Finding the share of Sb replaced by As that gives AlGaIn2Sb4 (Pmm2) a chosen mean nearest-neighbour distance

Wanted is the share of Sb replaced by As at which the mean nearest-neighbour distance of AlGaIn2Sb4 (Pmm2) comes to 2.541 Å, give or take 0.005 Å. The answer comes from calculations with PBE+D3(BJ) in SIESTA. The available settings are limited to 0, 25, 62.5, 87.5 and 100 %.

The search begins at 100 %, which gives 2.529 Å. The first run used a setting at one end of the range. Its value was too low. Only settings on one side remain. The next run uses 62.5 %. It gives 2.577 Å.

The linear estimate from the last two runs is about 91 %. The next run uses the nearest available setting, 87.5 %, and gives 2.541 Å. This lies within the tolerance. The search ends after three runs.